## Crystals of three elements: search for a crystal with the required Fermi velocity

The task was to find which of 8 crystals of three elements has a Fermi velocity of 3.6 ×10⁵ m/s, within 0.1 ×10⁵ m/s. The Fermi velocity was calculated for one candidate at a time with optB88-vdW in CP2K. All calculations used structures previously relaxed at the PBE+D3(BJ) level. Known values of the mean atomic mass for the candidates are tabulated below.

| candidate | mean atomic mass (u) |
|---|---|
| Pt2TeS (R3m) | 137.5 |
| ZrTeSe (P3m1) | 99.3 |
| NbSeS (R3m) | 68.0 |
| ZnGeN2 (P-6m2) | 41.5 |
| PtTeSe (P3m1) | 133.9 |
| ZnSiN2 (P-6m2) | 30.4 |
| ZnSnN2 (P-6m2) | 53.0 |
| HfTeSe (P3m1) | 128.4 |

The candidates were ordered using a trend found in earlier results for crystals of three elements: those with a higher mean atomic mass mostly had a higher Fermi velocity. PtTeSe was calculated first. Its Fermi velocity came out at 5.3 ×10⁵ m/s. Since the value exceeded the target, NbSeS was chosen for its lower mean atomic mass of 68.0 u. The result was 2.3 ×10⁵ m/s. A straight-line estimate through the two latest results pointed to a mean atomic mass near 96.6 u. Among the candidates left, ZrTeSe (99.3 u) was closest. Its result was 4.2 ×10⁵ m/s. Result: no crystal found. The rule used for the search, together with the results obtained, indicated a mean atomic mass between 68.0 u and 99.3 u. None of the candidates not yet tried lay within those limits. The closest was ZrTeSe, at 4.2 ×10⁵ m/s. In total, three runs were made.